SiO2 (P3_121): setting the lattice parameter c by share of Si replaced by Ti

This section looks for the share of Si replaced by Ti that brings the lattice parameter c of SiO2 (P3_121) to 6.0902 Å within 0.0400 Å. Each run is a PET-OMat-S calculation in UPET 0.3.1. The settings we are able to run are 0, 33.3, 66.7 and 100 %, and no others.

At 33.3 %, our first calculation gives 5.7772 Å. Too low so far. To see which way the value moves, we try 100 % and get 6.3264 Å.

Drawing a straight line through the last two results, the target lies near 71 %. The nearest available setting, 66.7 %, gives 6.0926 Å. The result lies within the tolerance, which completes the search.